## Target density of states near the Fermi level among films that contain vanadium

To identify which of 8 films that contain vanadium has a density of states near the Fermi level of 0.79 states/eV per atom, within 0.02 states/eV per atom, candidates are calculated singly with PBEsol in GPAW. Values of mean nearest-neighbour distance for all candidates are available from previous calculations:

```
candidate	crystal structure	film	mean nearest-neighbour distance (Å)
VSiC2(11-20)	P3m1	7.8 Å	1.86
Ti3V2C5(001)	–	11 Å, V at the surface	2.03
VAu4(110)	I4/m	9.0 Å	2.76
VAlFeCo(110)	F-43m	4.0 Å	2.28
VGaGe2(11-20)	P3m1	4.1 Å	2.48
VGaC2(11-20)	P3m1	5.1 Å	1.88
V2C(10-10)	CdI2 type	12.4 Å	1.99
VGeSn(010)	Fdd2	4.5 Å	2.55
```

Among films that contain vanadium, those with a larger mean nearest-neighbour distance have mostly had a higher density of states near the Fermi level in earlier results, and the search uses this as a guide.

1. The search starts with VSiC2(11-20), which gives 0.36 states/eV per atom.
2. With the result too low, the search turns to a larger mean nearest-neighbour distance. VGaGe2(11-20), with 2.48 Å, gives 0.57 states/eV per atom.
3. Since the value falls short of the target, a crystal with a larger mean nearest-neighbour distance is chosen next. This is VAu4(110), at 2.76 Å, which gives 0.90 states/eV per atom.
4. With the result too high, the search turns to a smaller mean nearest-neighbour distance. VGeSn(010), with 2.55 Å, gives 0.79 states/eV per atom.

This lies inside the tolerance, which identifies this crystal as the one sought.